Identification of a crystal with a target minimum direct gap among crystals of three elements

Which of 11 crystals of three elements has a minimum direct gap of 6.435 eV, within 0.200 eV, was determined by calculating the minimum direct gap of the candidates one by one with evGW0@r2SCAN in VASP. The atomic positions and cell parameters had been optimized with PBEsol before these calculations were performed. The table below summarizes the mean atomic mass of the candidates, which was known prior to the search.

\begin{tabular}{lr}
\hline
candidate & mean atomic mass (u) \\
\hline
Zr2N2O (I4/mmm) & 45 \\
LaSO (Cmce) & 62 \\
Si5GeN8 (I-4) & 23 \\
Cs2PtCl6 (Fm-3m) & 75 \\
AlBN2 (P3m1) & 16 \\
CsNa2Sb (Heusler) & 75 \\
NaHS (Pmc2\_1) & 19 \\
Ca2MgO3 (Immm) & 25 \\
SiC2N4 (Pn-3m) & 15 \\
AgHS (Pmc2\_1) & 47 \\
Al2AsP (Pmn2\_1) & 40 \\
\hline
\end{tabular}

The choice of the next candidate was based on earlier results for crystals of three elements, according to which a higher mean atomic mass is mostly accompanied by a smaller minimum direct gap.

The calculation for NaHS, chosen as the first candidate, yielded 6.080 eV. The result lay below the target. Accordingly, a candidate with a lower mean atomic mass was selected, namely SiC2N4 (15 u), which gave 6.305 eV. With this value, the crystal sought was found, and no further candidates were examined.